## Adjusting the strain along [100] under uniaxial stress until Mg3ZnSe2S2 (I4/mmm) has the required minimum direct gap

I looked for the strain along [100] under uniaxial stress at which the minimum direct gap of Mg3ZnSe2S2 (I4/mmm) hits 1.11 eV (tolerance 0.01 eV), using PBE in VASP. Runs are only available at 0, +0.75, +1.5 and +2.25 %.

First run at 0 %, result 1.20 eV.

The value from the first run, at the edge of the available settings, is too high. That leaves one direction only, and +0.75 % gives 1.19 eV.

Correct direction, too small a step. Next run at +2.25 %: 1.11 eV.

That meets the target of 1.11 eV within the tolerance, so no further runs are needed.